Which of 9 crystals that contain manganese has a net spin moment per atom of 0.925 μB, within 0.060 μB? The net spin moment per atom is calculated with r2SCAN in VASP, one candidate at a time. All calculations use structures previously relaxed with PBE. Earlier calculations give the density of states near the Fermi level of each candidate:

<table>
<tr><th>candidate</th><th>structure</th><th>DOS within 0.2 eV of the Fermi level (states/eV per atom)</th></tr>
<tr><td>ScMn5Sn2C2</td><td>I4/mmm</td><td>0.5</td></tr>
<tr><td>MnFe4Co3</td><td>Cmm2</td><td>0.5</td></tr>
<tr><td>Mn2CoNi</td><td>P4/mmm</td><td>0.4</td></tr>
<tr><td>MnCo7</td><td>Cmm2</td><td>0.9</td></tr>
<tr><td>YMnAs2</td><td>P4/nmm</td><td>0.3</td></tr>
<tr><td>MnCoNiSi</td><td>F-43m</td><td>0.3</td></tr>
<tr><td>VMnAs2</td><td>P-3m1</td><td>0.5</td></tr>
<tr><td>MnFeCo2</td><td>P2/m</td><td>0.5</td></tr>
<tr><td>MnCoSb2As2</td><td>Pm</td><td>0.4</td></tr>
</table>

In earlier results for crystals that contain manganese, those with a higher density of states near the Fermi level mostly have a larger net spin moment per atom. The choice of candidate follows this trend. For MnCo7, the first candidate, the net spin moment per atom comes out as 1.951 μB. Above the target. Next is ScMn5Sn2C2, whose density of states near the Fermi level is lower at 0.5 states/eV per atom, giving 1.783 μB. A lower density of states near the Fermi level should lower the result, so YMnAs2 (0.3 states/eV per atom) follows and gives 0.963 μB. This crystal fits the target, and no further candidates are needed.